# Mean nearest-neighbour distance of MgZnO2 (Ama2) as a function of thickness of a film with (100) faces

The aim here is to find the thickness of a film with (100) faces at which MgZnO2 (Ama2) has a mean nearest-neighbour distance of 1.9381 Å, within 0.0005 Å. The mean nearest-neighbour distance was calculated with rigid-ion Morse in LAMMPS 22 Jul 2025. The setting can take only the values 4.9, 8.2, 11.5 and 14.8 Å, and no other values were available for the calculations.

At 14.8 Å, the first calculation yields 1.9441 Å.

Because the first run was made at an extreme setting and its value came out too high, the search can move in one direction only. With 11.5 Å, the result is 1.9415 Å.

Moving in the same direction, but further, to 8.2 Å, gives 1.9382 Å.

The result falls within the tolerance, which completes the search after three runs.

The table below lists all runs described above, in the order in which they were carried out.

```json
[
  {"thickness (Å)": 14.8, "mean nearest-neighbour distance (Å)": 1.9441},
  {"thickness (Å)": 11.5, "mean nearest-neighbour distance (Å)": 1.9415},
  {"thickness (Å)": 8.2, "mean nearest-neighbour distance (Å)": 1.9382}
]
```